The aim is to find the thickness of a film with (001) faces at which AlN (rock salt) reaches a minimum direct gap of 3.395 eV, to within 0.006 eV. We use PBEsol calculations, run in GPAW 26.7.0. The workflow supports runs at 6.1, 8.1, 10.1 and 12.2 Å and at no other settings.

To begin with, we calculate at 6.1 Å and get 3.236 eV.

A first run at the outermost setting gave a value that was too low. The only way to go from there is toward the other end, so we tried 8.1 Å next and got 3.344 eV.

The last step went the right way but not far enough, so we go further, to 10.1 Å. That gives 3.378 eV.

The direction was right, the distance too short. A run further along at 12.2 Å gives 3.392 eV.

With that, the result is within the tolerance and the search is done.

Here is a summary of all the runs above, listed in the order we ran them.

| thickness (Å) | minimum direct gap (eV) |
|---|---|
| 6.1 | 3.236 |
| 8.1 | 3.344 |
| 10.1 | 3.378 |
| 12.2 | 3.392 |